## The change in volume per atom of SrSnBr4 (P4/nmm) as a function of pressure

We seek the pressure that brings the change in volume per atom of SrSnBr4 (P4/nmm) to −8.9 %. The tolerance is 0.5 %. Calculations use r2SCAN+rVV10 in the unnamed plane-wave code. Calculations are available only at 1, 2, 3 and 4 GPa.

At 1 GPa, the result is −4.1 %. The search began at an end of the available settings. That result exceeds the target. The next candidate is 3 GPa, on the only side left. It yields −9.9 %. Runs at 1 GPa and 3 GPa bracket the target. We try 2 GPa, between them, and obtain −7.3 %. No setting meets the tolerance. The target of −8.9 % lies between the results for 2 GPa and 3 GPa, two neighbouring settings. The closer one is 3 GPa, with −9.9 %. A straight line between the two results reaches the target near 2.6 GPa.